For NaCuO (I4/mmm), which biaxial strain in the (001) plane gives a minimum direct gap of 1.383 eV, within 0.004 eV? I find out by running RPBE calculations in SIESTA. I can only run the calculations at -3.6, -2.4, -1.2 and 0 %, so the answer must be picked from these settings.

I start at 0 % and get 1.354 eV. Too low on the first run, at a setting that cannot be pushed further: so the remaining candidates all lie on one side. The next run uses −1.2 % and gives 1.384 eV. That is close enough to 1.383 eV, and the search ends. If I interpolate between the runs, I expect exactly 1.383 eV at about −1.16 %.